A crystal with a specified maximum gap near the Fermi level from among indium-doped crystals

To find a crystal among 14 indium-doped crystals with a maximum gap near the Fermi level of 4.5 eV (within 0.1 eV), candidates were calculated one after another at the PBEsol level using GPAW.

Table entries below give the distance to the site's neighbours of each candidate as known from earlier calculations.

```
candidate	crystal structure	defect	mean distance to neighbours (Å)
Zn3CdTe2Se2	Pm	In-doped, cell of 32 atoms	2.80
SiGeSnN4	Cm	In-doped, cell of 28 atoms	2.16
CdGeP2	I-42d	In-doped, cell of 32 atoms	2.55
CdCu2SiSe4	I-4	In-doped, cell of 32 atoms	2.65
KGaF4	I-4m2	In-doped, cell of 30 atoms	2.00
SnO2	–	In-doped, sheet, cell of 36 atoms	2.16
Al6As5P	P3m1	In-doped, cell of 36 atoms	2.59
Ge2SiN4	P1	In-doped, cell of 28 atoms	2.05
TiSiC2	P6_3mc	In-doped, cell of 32 atoms	2.16
Si5SnC6	Cm	In-doped, cell of 36 atoms	2.17
Cd6SeS5	Cm	In-doped, cell of 36 atoms	2.59
SnC	I-4m2	In-doped, −1.5% biaxial strain in the (001) plane, cell of 32 atoms	2.21
ZnTe	zinc blende	In-doped, cell of 32 atoms	2.88
MgZnO2	C2/m	In-doped, cell of 36 atoms	2.19
```

Since earlier results for indium-doped crystals show that a larger distance to the site's neighbours mostly goes with a smaller maximum gap near the Fermi level, the candidates are chosen with this in mind.

1. A first calculation for In-doped CdCu2SiSe4 gives 0.2 eV.
2. With the result below the target, we turned to In-doped KGaF4, whose distance to the site's neighbours of 2.00 Å is smaller, and found 4.6 eV.

This crystal is therefore the one that was looked for, and the search ends after two runs.